We want the strain along [010] under uniaxial stress at which ZrSi2N4 (Pm) has a density of 3.940 g/cm³, give or take 0.005 g/cm³. To find it we run PBE calculations with the unnamed code. What we have to work with is a fixed set of settings, namely -3.6, -2.4, -1.2 and 0 %.

We start at 0 %, which gives 3.881 g/cm³. The value so far is too low, and since stretching a crystal usually lowers its density, the next setting to try is -2.4 %, which gives 3.940 g/cm³. So we have hit the target of 3.940 g/cm³ within the tolerance, and it took two runs in total.